Our question concerns In2AsP (P3m1): which strain along [0001] under uniaxial stress yields a band gap of 0.675 eV within 0.006 eV? We proceed by running G0W0@PBE calculations in ABINIT 10.8.3. The crystal structures had been relaxed beforehand with a different method, PBEsol. Since calculations could be done at -1.5, -1, -0.5 and 0 % only, the question must be answered among these values.

Starting at 0 %, we find 0.584 eV. Too low at the outermost setting: the remaining candidates all lie on one side. Moving to -0.5 %, we obtain 0.622 eV. A straight line through the last two runs reaches the target at about -1.20 %. The nearest available setting is -1 %, which gives 0.656 eV. Fitting a straight line to the last two runs puts the target at about -1.28 %. We take -1.5 %, as close as we can get, and find 0.688 eV. So the search ends without a match. Between -1.5 % and -1 % the result passes through 0.675 eV, but neither setting lands within the tolerance. The nearer is -1.5 % (0.688 eV). Interpolating linearly, the target would be met at about -1.30 %.